The question was at which pressure the lattice parameter a of TaCrMo2N4 (P3m1) comes to 2.8598 Å, within 0.0010 Å. I answered it by calculations with MACE-MPA-0 in MACE 0.3.16. Only the settings 0, 3, 6 and 9 GPa can be run, and no values in between.

I began at 6 GPa, which gave 2.8684 Å. With the result too high, I relied on the fact that pressure usually shortens the lattice parameters. That points towards 9 GPa, which gave 2.8599 Å. With this result the target is met within the tolerance, after two runs.